The goal is a formation energy of -1.12 eV/atom, within 0.03 eV/atom, among 8 crystals that contain magnesium. The candidates are calculated one by one with PET-OMAD-S+D3(BJ) in UPET 0.3.1. The mean atomic mass is already known for every candidate and is listed below.

```
candidate            mean atomic mass (u)
Mg2Cd2TeS3 (R3m)                       62
MgCdPI (P3m1)                          74
Mg6P3BrCl2 (R32)                       32
Mg2SeS (P-4m2)                         40
MgZnSeS (R3m)                          50
Mg2ZnCdS4 (P3m1)                       44
Mg3ZnCd4S8 (Pm)                        53
MgZn3Cd4Te8 (I-4m2)                   106
```

For crystals that contain magnesium, earlier results suggest that the mean atomic mass and the formation energy mostly rise together, so those with a higher mean atomic mass tend to have a higher formation energy. This guides the choice. The first candidate is Mg3ZnCd4S8, and its formation energy comes out as -0.99 eV/atom. The target lies below this value. The next crystal should have a lower mean atomic mass, and Mg2SeS, at 40 u, is chosen. Its result is -1.33 eV/atom. Drawing a straight line through the two latest results suggests a mean atomic mass of roughly 48 u. The closest remaining crystal is MgZnSeS, at 50 u, which yields -1.04 eV/atom. A straight line through the last two results puts the target at a mean atomic mass of about 47 u. Of the remaining candidates, Mg2ZnCdS4 comes nearest with 44 u, and it gives -1.12 eV/atom. This crystal meets the tolerance, and the search closes after four runs.